## Search over biaxial strain in the (001) plane for a chosen in-plane stress of TiRh (P4/mmm)

The target is an in-plane stress of 1.8 GPa for TiRh (P4/mmm), with a tolerance of 0.3 GPa. The setting varied is the biaxial strain in the (001) plane. Each run uses PBEsol in VASP 6.6.1. Calculations are available only at -2, -1, +1 and +2 %.

At +2 %, the first run gives 2.4 GPa.

A result that is too high calls for a change of setting. The change is chosen because more stretching needs more tensile stress. +1 % is taken next. It yields 1.7 GPa.

The target of 1.8 GPa is reached within the tolerance. The search ends after two runs.